The volume per atom of Ti2Al3Cu (Cm) should come to 15.461 Å³, within 0.020 Å³. Calculations in MACE with MACE-MPA-0 show at which biaxial strain in the (010) plane this happens. Runs are possible only at -1.5, -0.75, 0, +0.75 and +1.5 %.

Starting at 0 %, the calculation returns 15.281 Å³. Because stretching a crystal usually gives it more volume, a value that is too low calls for a step toward +1.5 %. That run yields 15.455 Å³. With this result inside the tolerance, the search ends. It takes two runs in all.